What pressure gives ZrHfO4 (P-4m2) a density of 8.745 g/cm³, within 0.040 g/cm³? PBEsol calculations in VASP 6.6.1 provide the answer. Calculations are available only at 0, 2.5, 5 and 10 GPa.

Starting at 10 GPa, the value is 8.833 g/cm³. 2.5 GPa comes next and gives 8.546 g/cm³. It was chosen because the value so far is too high and pressure raises the density. The runs at 2.5 GPa and 10 GPa lie on either side of the target. At 5 GPa, between them, the value is 8.646 g/cm³. No setting meets the target of 8.745 g/cm³. It lies between the results for 5 GPa and 10 GPa, and the closer of these is 10 GPa with 8.833 g/cm³. Linear interpolation places the target near 7.6 GPa.